The question here is at which biaxial strain in the (010) plane the density of ZrWBi2O8 (C2) reaches 8.791 g/cm³, within 0.020 g/cm³. We answer it with PBEsol calculations in VASP. Runs can be done at -2.4, -1.2, 0, +1.2 and +2.4 %, but not at any setting in between or beyond.

A first calculation at 0 % yields 8.582 g/cm³. The current result is too low. Given that stretching a crystal usually lowers its density, the setting −1.2 % is the sensible next step, and it yields 8.690 g/cm³.

From a straight line through the two latest results, the target should be reached at about −2.3 %. Running at −2.4 %, the nearest option, gives 8.796 g/cm³. That is close enough to the target of 8.791 g/cm³, so the search ends after three runs.